## Adjusting the biaxial strain in the (010) plane to set the strain normal to the plane of BaTeSe (Fmmm)

This section asks which biaxial strain in the (010) plane gives BaTeSe (Fmmm) a strain normal to the plane of -0.35 %, within 0.04 %. Each run is a PBEsol calculation in GPAW. The calculations are limited to a fixed set of settings, namely -1, -0.5, +0.5 and +1 %.

The first run, at -1 %, gives 0.43 %.

It is well established that a crystal that is stretched in a plane usually gets thinner across it. With the current value too high, the sensible next choice is +0.5 %, and it yields -0.18 %.

A linear estimate through the two most recent results points to about +0.92 %. At +1 %, the nearest setting available, we get -0.35 %.

This is close enough to the target of -0.35 %, within the tolerance, and the search ends after three runs.